The aim is the share of Cl replaced by I that brings the lattice parameter a of KCl (rock salt) to 6.26 Å within 0.04 Å. The calculations use r2SCAN in VASP. Calculations are available only at 0, 25, 50, 75 and 100 %.

A first run at 50 % returns 6.77 Å. This is above the target, and a single run does not show which way to move, so a second run is made at 25 %. It gives 6.55 Å. We continue in the same direction to 0 %, since the previous step did not go far enough. This gives 6.29 Å. This value falls within the tolerance, and no further runs are needed.